The task is to find, among 11 crystals that contain silicon, a crystal whose longitudinal speed of sound is 8.65 km/s, allowing a deviation of 0.10 km/s. We calculate the candidates one after another with PET-OMat-S in UPET.

To guide the search we use the mean atomic mass, which is known for each candidate and shown in the following table.

```
candidate          mean atomic mass (u)
TiTaSiGe (Cm)                     82.38
Pd3PtSi3Ge (Cc)                   83.90
HfCoNiSi2 (I-4m2)                 70.46
Li4SiGeS6 (P1)                    26.74
Ag2SiTe3 (Cmc2_1)                104.44
TiTaSi3Ge (C2)                    64.28
TbIrSi2 (Immm)                   101.83
Si2PbC3 (P6_3mc)                  49.90
CoPtSi2 (Pm)                      77.55
V2Si3Ge (C2)                      43.13
VSi5SnC5 (Cm)                     30.84
```

For crystals that contain silicon, earlier results suggest a simple rule: where the mean atomic mass is higher, the longitudinal speed of sound is mostly lower. We let this rule guide the search.

Our starting candidate is TbIrSi2, whose longitudinal speed of sound is found to be 4.96 km/s.

We are below the target, so we look for a lower mean atomic mass. The choice falls on VSi5SnC5, with 30.84 u, which gives 8.59 km/s.

This is the crystal we were looking for, and the search ends here after two runs.